# Search for the biaxial strain in the (001) plane at which BaSrTi2O6 (P4mm) reaches a set mean nearest-neighbour distance

Using the unnamed code with r2SCAN, I determine at which biaxial strain in the (001) plane the mean nearest-neighbour distance of BaSrTi2O6 (P4mm) is 2.1039 Å, to within 0.0020 Å. My calculations are restricted to the settings -1.6, -0.8, 0, +0.8 and +1.6 %, so I cannot evaluate any value in between.

At −1.6 %, the first calculation yields 2.0568 Å. So far the value is too low. It is known that stretching a crystal usually moves its atoms apart. I therefore choose 0 % as the next setting and obtain 2.0813 Å. The linear estimate from the last two runs is about +1.48 %. The closest setting is +1.6 %. It gives 2.1042 Å. This meets the target of 2.1039 Å: at +1.6 %, the value is 2.1042 Å. The search took three runs.